### Strain along [1-100] under uniaxial stress as a route to a target volume per atom in InSe (R3m)

The question here is the strain along [1-100] under uniaxial stress at which InSe (R3m) attains a volume per atom of 30.378 Å³, within 0.030 Å³, and it is answered by calculations with HSE06+D3 in VASP 6.6.1. Runs could be performed at -2, -1, 0, +1 and +2 % and at no other settings.

At −1 %, the first run yields 29.934 Å³. The value so far was too low. Since stretching a crystal usually gives it more volume, the next run moved to 0 %, which gave 30.110 Å³. Going further in the same direction, a run at +2 % gives 30.369 Å³. Since this is within the tolerance of the target value, the search was complete after three runs.